# Adjusting the pressure to reach a target lattice parameter a in FeNi5 (P-3m1)

At which pressure does the lattice parameter a of FeNi5 (P-3m1) reach 2.4832 Å, within 0.0020 Å? To answer this I ran calculations with EAM in LAMMPS 22 Jul 2025. Please keep in mind that the runs are restricted to 0, 2, 4, 6 and 8 GPa.

The starting point was 0 GPa, where the result was 2.4925 Å.

With the result too high, I relied on the fact that pressure usually shortens the lattice parameters. That points towards 4 GPa, which gave 2.4744 Å.

A linear estimate from the last two runs places the target at about 2.1 GPa. I ran the nearest available setting, 2 GPa, and obtained 2.4832 Å.

At 2 GPa the value of 2.4832 Å meets the target of 2.4832 Å, and the search was complete after three runs.